Search over thickness of a film with (110) faces for a target mean nearest-neighbour distance of SrB6 (Pm-3m)

This search looks for the thickness of a film with (110) faces that gives SrB6 (Pm-3m) a mean nearest-neighbour distance of 1.881 Å, within 0.001 Å. All runs use r2SCAN in VASP 6.6.1. Calculations can be done for 5.9, 8.9, 11.8 and 14.8 Å and for no other settings.

Run 1, at 8.9 Å: 1.871 Å. Below target. With one point the trend is unknown, so 14.8 Å is tried next. Result: 1.881 Å. This is close enough. The search is complete after two runs.